Using PBEsol in GPAW 26.7.0, we look for the biaxial strain in the (001) plane at which Li3V3SeS5 (Cm) reaches a volume per atom of 14.79 Å³, allowing a deviation of 0.03 Å³. It is worth keeping in mind that the runs are limited to a fixed set of settings, namely -1.5, -0.75, 0, +0.75 and +1.5 %.

A first calculation at +1.5 % yields 15.04 Å³. As stretching a crystal usually gives it more volume, and the present value is too high, the search moves towards +0.75 %. With this setting we obtain 14.91 Å³. Drawing a straight line through the last two results, we expect the target near +0.06 %. We run the closest available setting, 0 %, and obtain 14.78 Å³. This is within the tolerance of the target, so the search ends here.